The target is a band gap of 2.440 eV, within 0.100 eV, among 10 crystals with the wurtzite structure. Each candidate is calculated in turn with LAK, using VASP.

Earlier calculations give the formation energy of each candidate, as listed below.

<table>
<tr><th>candidate</th><th>formation energy (eV/atom)</th></tr>
<tr><td>InAs</td><td>-0.4484</td></tr>
<tr><td>AlP</td><td>-0.7533</td></tr>
<tr><td>GeSn</td><td>0.0524</td></tr>
<tr><td>InP</td><td>-0.4676</td></tr>
<tr><td>BAs</td><td>-0.0776</td></tr>
<tr><td>SiSn</td><td>0.2028</td></tr>
<tr><td>GaN</td><td>-0.6989</td></tr>
<tr><td>BP</td><td>-0.4758</td></tr>
<tr><td>InSb</td><td>-0.3286</td></tr>
<tr><td>BN</td><td>-1.2581</td></tr>
</table>

Earlier results for crystals with the wurtzite structure show that those with a higher formation energy mostly have a smaller band gap. This guides the choice among the candidates. For BN, the first candidate, the calculation gives 6.261 eV. Since the result exceeds the target, InSb follows, its formation energy being higher at -0.3286 eV/atom. The result is 0.000 eV. Linear estimate: a formation energy near -0.6908 eV/atom. The closest remaining candidate is GaN, at -0.6989 eV/atom, with a result of 2.502 eV. Here the crystal that was looked for is found, and no further candidates are needed.